The aim is to find which of 15 crystals that contain lutetium has a minimum direct gap of 2.2 eV, within 0.1 eV. The minimum direct gap is calculated with PBEsol in VASP, one candidate at a time. Previous calculations supply the formation energy of all candidates, as shown in the table below.

| candidate | formation energy (eV/atom) |
|---|---|
| La3LuO6 (P3m1) | -3.4992 |
| KLuHf2Se6 (Amm2) | -1.2063 |
| LuScAl2O6 (P4/mmm) | -3.0985 |
| Lu2InN3 (P-3m1) | -1.2500 |
| LuAlSi2O7 (C2/c) | -3.0507 |
| La3LuO6 (Cm) | -3.5058 |
| LaLuMgO4 (Aem2) | -3.2325 |
| LuBO3 (R-3c) | -3.1409 |
| LuHfAlO5 (Amm2) | -3.3381 |
| Lu3Y3Ta2O14 (C2) | -3.4892 |
| Lu2SO2 (P-3m1) | -3.2270 |
| LuSbO4 (I4_1/a) | -2.4205 |
| LaLuAl2O6 (R32) | -3.4284 |
| LuTaGe2O6 (Fm-3m) | -2.0577 |
| LaLuSe3 (Pnma) | -1.9149 |

In earlier results for crystals that contain lutetium, candidates with a higher formation energy have mostly had a smaller minimum direct gap. This is used here to narrow the choice. For Lu2InN3, the first candidate, the result is 1.9 eV. As the result falls short of the target, we turn to a crystal with a lower formation energy, namely LaLuSe3 (-1.9149 eV/atom), which yields 1.7 eV. The result for LaLuSe3 moved away from the target, contrary to the rule of thumb, so the formation energy is evidently not all that counts. The search continues. To raise the value toward the target, we move to a lower formation energy with LuSbO4, whose formation energy is -2.4205 eV/atom. Its result is 2.2 eV. This crystal meets the requirement, and the search is complete after three runs.